Crystals of space group P6_3/mmc: selection by maximum zone-centre phonon frequency without LO shift

Which of 11 crystals of space group P6_3/mmc has a maximum zone-centre phonon frequency without LO shift of 810 cm⁻¹, within 10 cm⁻¹? The maximum zone-centre phonon frequency without LO shift is calculated for one candidate at a time with PET-OMat-S in UPET. Values of the volume per atom from earlier calculations are given for each candidate in the table below.

```
candidate  volume per atom (Å³)
Zr2TaC                     17.2
Be3GeC2                     9.0
Li2AgP                     15.6
YAl3NiPd                   16.9
NiPdSi                     12.7
BaAgBi                     34.4
NiSiGe                     14.3
FeRu3                      12.9
Sc2BiP                     22.5
TiMo2N3                    10.0
BaNiS3                     22.0
```

In earlier results for crystals of space group P6_3/mmc, those with a larger volume per atom have mostly shown a lower maximum zone-centre phonon frequency without LO shift. The search makes use of this.

The first calculation, for FeRu3, yields 255 cm⁻¹. The value lies below the target, so Be3GeC2, whose volume per atom of 9.0 Å³ is smaller, is calculated next, giving 806 cm⁻¹. As the value meets the target of 810 cm⁻¹ within the tolerance, the search ends with this crystal.